**Searching among crystals that contain antimony for a target effective electron mass**

Out of 12 crystals that contain antimony, we wanted the one whose effective electron mass is 0.133 mₑ, give or take 0.020 mₑ. Each candidate was calculated in turn with PBE, using GPAW. Previous calculations provide the band gap of all candidates, as follows:

| candidate | structure | band gap (eV) |
|---|---|---|
| Ag6BiSbSe6 | R3 | 0.70 |
| TaSbO4 | Cmmm | 0.98 |
| InTl2SbS4 | P-42m | 0.94 |
| SbAsO5 | C2/c | 1.93 |
| Na2Sb2SeO3 | Imm2 | 1.06 |
| K3SbS4 | Cmc2_1 | 2.15 |
| Ba2NaLiSb2 | P-62m | 0.74 |
| Sc2BiSbTe4Se2 | Pm | 0.40 |
| Al3Ga2Sb3As2 | Cm | 0.36 |
| Al2SbAs | Pmm2 | 0.67 |
| Al2GaSb2As | Pm | 0.42 |
| Al2SbAs | Pmc2_1 | 0.88 |

Earlier results for crystals that contain antimony show that those with a larger band gap mostly have a larger effective electron mass. That gives a sensible way to choose which candidate to try.

Starting with SbAsO5, the calculated effective electron mass is 0.447 mₑ. This is more than the target, which points toward a smaller band gap. TaSbO4, with 0.98 eV, gives 0.465 mₑ. The result for TaSbO4 moved away from the target, against the rule of thumb, so the band gap is not all that counts. The search goes on. A result above the target calls for a crystal with a smaller band gap. The next candidate, Al3Ga2Sb3As2 (0.36 eV), gives 0.044 mₑ. Drawing a straight line through the last two points, the target should lie near a band gap of 0.49 eV. The closest remaining candidate is Al2GaSb2As at 0.42 eV, which gives 0.052 mₑ. Too low, so the next choice is a crystal whose band gap is larger. That is Al2SbAs (Pmm2), at 0.67 eV, and it comes out at 0.147 mₑ. This is close enough to the target of 0.133 mₑ, so the search ends here, after five runs.